The question: at which number of layers does the ionisation energy of CdH2O2 (P-3m1) reach 4.645 eV, within 0.008 eV? Calculations with r2SCAN+rVV10 in VASP 6.6.1 answer it. Runs are available only at 1, 2, 3 and 4 layers.

The first run, at 3 layers, gives 4.505 eV.

This value is too low. One run does not show which way to go. So a second run is made at 1 layer, and it gives 4.642 eV.

That result is close enough to the target of 4.645 eV. The search stops here.